The task was to set the strain along [0001] under uniaxial stress so that Al5GaN6 (P31m) had a minimum direct gap of 5.091 eV, within 0.005 eV. Calculations with HSE06@PBE in GPAW answered it. A prior relaxation with PBEsol supplied the crystal structures. The available settings were -4.5, -3, -1.5 and 0 %. No others could be used.

A first run at 0 % came out at 5.132 eV.

The first run sat at the edge of the available settings, and its value came out too high. That left one side to search. −3 % came next and gave 5.088 eV. That fell within the tolerance. No further run was needed.